How the biaxial strain in the (100) plane sets the density of Zr2Ti2NbN5 (Immm)

Here we want to know what biaxial strain in the (100) plane brings the density of Zr2Ti2NbN5 (Immm) to 6.55 g/cm³, within a tolerance of 0.02 g/cm³. Each step is a calculation with vdW-DF-cx using SIESTA 5.4.2. Before you choose, check which settings are available. The calculations exist only for -1.5, 0, +1.5 and +3 %.

As a first run, we take 0 %. This gives 6.81 g/cm³.
So far the value is too high. Since stretching a crystal usually lowers its density, the next setting should lie on the side this points to, so we try +1.5 %. It gives 6.68 g/cm³.
Next, we draw a straight line through the last two points. It meets the target near +3.0 %, so we run at +3 %, the closest setting, and get 6.55 g/cm³.
That is within the tolerance of the target, so the search is finished.

For reference, here are all the runs from this walkthrough, listed in the order they were carried out.

| strain (%) | density (g/cm³) |
|---|---|
| 0 | 6.81 |
| 1.5 | 6.68 |
| 3 | 6.55 |